This search goes through 13 crystals of space group R3m to find a minimum direct gap of 2.4 eV, within 0.1 eV. We calculate the minimum direct gap with r2SCAN in VASP for one crystal at a time. The table below lists the volume per atom of every candidate, taken from earlier calculations.

\begin{tabular}{lr}
\hline
candidate & volume per atom (Å³) \\
\hline
ZnS & 19.551 \\
RbGeI3 & 43.351 \\
Al3Ga2Sb5 & 29.275 \\
In5As4P & 27.934 \\
AlIn4P5 & 24.619 \\
LiAlSe2 & 23.037 \\
Al2B3N5 & 7.686 \\
Al2B3As5 & 17.223 \\
AlGaSbAs & 25.841 \\
ZrGeC2 & 14.337 \\
Y2Sc2GaN5 & 12.305 \\
Cs2TiI3Br3 & 40.086 \\
Zn4CdS5 & 20.638 \\
\hline
\end{tabular}

The choice follows a trend from earlier results for crystals of space group R3m: those with a larger volume per atom mostly have a smaller minimum direct gap.

1. We begin with LiAlSe2 and obtain 1.3 eV.
2. Since the value is too low, we choose Y2Sc2GaN5, with a smaller volume per atom of 12.305 Å³. The calculation gives 1.6 eV.
3. This is too low, so the next candidate has a smaller volume per atom: Al2B3N5, with 7.686 Å³. It gives 4.4 eV.

The search ends here without a match. The results so far, together with the rule that guides the search, place the wanted crystal at a volume per atom between 7.686 Å³ and 12.305 Å³, but none of the untried candidates falls in that range. The closest result is that of Y2Sc2GaN5, at 1.6 eV.